Which of 10 crystals of space group R3m that contain sulfur has a formation energy of −0.47 eV/atom, to within 0.03 eV/atom? The formation energy is calculated for one candidate at a time, with PBEsol in Quantum ESPRESSO. The table below lists the volume per atom of every candidate, taken from earlier calculations.

```
candidate    volume per atom (Å³)
Cd5TeS4                    26.548
BeCdSeS                    20.675
MnAlSbS                    24.710
MgHg3Se2S2                 26.423
Al4Cd2S7O                  17.906
Zn3Cd2Se2S3                22.570
CdSnSeS                    23.046
Zn5Hg2TeS6                 22.058
Zn5Hg2Te6S                 28.485
Mg4CdS5                    22.985
```

Among crystals of space group R3m that contain sulfur, a larger volume per atom has mostly gone with a higher formation energy in earlier results. This helps us decide which candidate to try.

We start with Al4Cd2S7O. Its formation energy is calculated to be −1.12 eV/atom.

This is too low, so the next candidate should have a larger volume per atom: CdSnSeS, with 23.046 Å³. It gives −0.47 eV/atom.

This is the crystal we were looking for, so the search stops here.